# Finding a target elastic constant C44 among crystals that contain gallium

This search looked among 12 crystals that contain gallium for one with an elastic constant C44 of 70.69 GPa, within 2.00 GPa. Candidates were calculated one after another using PBE in the unnamed plane-wave code. Values of the formation energy were available from earlier calculations for all candidates. They are collected in the table below.

```
candidate       structure  formation energy (eV/atom)
Al2GaInSb4          P-4m2                      -0.149
GaInS3                R-3                      -0.510
AlGaIn2Se6             R3                      -0.524
Sc3Ga5N8             P3m1                      -0.833
LaGaIn2O6              R3                      -2.027
Lu3ScAl2Ga2O12         R3                      -2.896
GaAuGeSe4             I-4                      -0.319
TiAl2GaSb4          P-4m2                      -0.038
Al2GaIn2P5            R3m                      -0.406
LaGaBi2O6              R3                      -1.812
Y2ScGaN4           I4/mmm                      -1.153
Sc3GaN4             P-43m                      -1.248
```

The choice of the next candidate was guided by earlier results for crystals that contain gallium: in these, a higher formation energy was mostly found together with a lower elastic constant C44.

The search began with Sc3Ga5N8, whose elastic constant C44 came out as 51.45 GPa.

Being too low, this pointed to a crystal with a lower formation energy. The choice was Sc3GaN4, with -1.248 eV/atom, and it gave 69.77 GPa.

The search ended here, since this crystal was the one being looked for.